The aim is to establish, by HSE06 calculations in VASP, the biaxial strain in the (110) plane at which the density of ZnSiAs2 (I-42d) equals 4.76 g/cm³ to within 0.01 g/cm³. For this study, calculations are possible at -3.6, -2.4, -1.2 and 0 % and at no other setting.

The initial run was made at −3.6 % and gave 4.92 g/cm³. The result stands too high, and stretching a crystal usually lowers its density. On that basis −1.2 % is chosen next and gives 4.76 g/cm³. That lies within tolerance, and no further runs are needed.